Matching a wanted elastic constant C33 within a set of crystals of space group R3m that contain tellurium

The task is to find a crystal with an elastic constant C33 of 58.88 GPa, within 1.00 GPa. There are 12 crystals of space group R3m that contain tellurium to choose from. We calculate them one by one with PBE+D3(BJ) in the unnamed plane-wave code.

For each candidate, earlier calculations provide the volume per atom. The following table collects them.

```
candidate  volume per atom (Å³)
ScBiTe2Se                28.779
BiSbTe2S                 29.669
Ga2TeSe                  27.054
InTe                     35.169
BiSbTe3                  32.562
In8TeSe6S                29.744
AlSbTeSe2                25.342
Al2TeSe                  27.372
GaInTe2                  32.311
ReTeS                    20.067
TiGePTe2                 22.204
ScSbTe2S                 27.258
```

Earlier results for crystals of space group R3m that contain tellurium show a pattern. Those with a larger volume per atom mostly have a lower elastic constant C33. We use this to choose the next candidate.

The search begins with ScSbTe2S, which gives 50.10 GPa.

The result is too low. A crystal with a smaller volume per atom should help. We choose AlSbTeSe2, at 25.342 Å³, and get 44.51 GPa.

The result for AlSbTeSe2 moved away from the target, against the rule of thumb. So the volume per atom is not all that counts. We continue the search. To bring the value up, ReTeS is chosen for its smaller volume per atom of 20.067 Å³. It yields 65.39 GPa.

The straight line through the last two results reaches the target at a volume per atom of about 21.712 Å³, and TiGePTe2 (22.204 Å³) is closest among those left. It gives 58.30 GPa.

With this crystal the search is complete.